Target: a maximum zone-centre phonon frequency without LO shift of 127.6 cm⁻¹ for Tl3Br2Cl (P-6m2), within 0.7 cm⁻¹. To get there, the biaxial strain in the (0001) plane is changed and each run is calculated in GPAW with PBE. Calculations are limited to -2.4, -1.2, 0, +1.2 and +2.4 %.

Starting at 0 %, the calculation gives 131.2 cm⁻¹. With the value above target, the next run goes to +2.4 % to see the trend. It gives 123.7 cm⁻¹.

A straight line through the last two runs reaches the target at about +1.2 %. The nearest available setting is +1.2 %, which gives 127.5 cm⁻¹. This meets the target of 127.6 cm⁻¹. Search ends.